Here the goal is an in-plane stress of 0.4 GPa for HgCdSe2 (Cm), within 0.1 GPa, and the setting to vary is biaxial strain in the (001) plane. All runs use PET-MAD-S 1.6+D3(BJ) in UPET. Runs were only possible at -1.5, -0.75, +0.75 and +1.5 %, so the answer is limited to those points.

The first run, at -0.75 %, gives -0.4 GPa. Here the physics helps: more stretching needs more tensile stress. With the current value too low, the search moves to +1.5 %, giving 0.8 GPa.

A straight line through the last two runs reaches the target at about +0.75 %. The nearest available setting is +0.75 %, which gives 0.4 GPa. That matches 0.4 GPa within tolerance, so the search is done.